The aim is to find, among 9 crystals of space group I-4m2 that contain lead, one whose elastic constant C13 is 31.21 GPa to within 3.00 GPa. Each candidate is calculated in turn with PET-OMat-S, using UPET 0.3.1.

For each candidate, the volume per atom from earlier calculations is as follows.

```
candidate  volume per atom (Å³)
Si6PbC7                    11.4
Si4PbC5                    11.8
Ge2SnPb2C                  27.3
Si2PbC3                    12.8
GePb3C2                    23.6
Ge5Sn2Pb3                  32.1
Si7Pb3                     25.8
Ge3SnPb2                   32.3
Ge2Pb3C                    28.3
```

Earlier results for crystals of space group I-4m2 that contain lead show that those with a larger volume per atom mostly have a lower elastic constant C13, which helps choose where to look next.

Our first calculation is for Ge2SnPb2C and gives 39.17 GPa. Being too high, this points towards a larger volume per atom. The candidate Ge2Pb3C, with a volume per atom of 28.3 Å³, gives 39.47 GPa. With Ge2Pb3C, the result went the wrong way despite the rule of thumb. The volume per atom is not the whole story, but we continue. Being too high, this points towards a larger volume per atom. The candidate Ge5Sn2Pb3, with a volume per atom of 32.1 Å³, gives 30.92 GPa. With that, the crystal we were after is found, after three runs.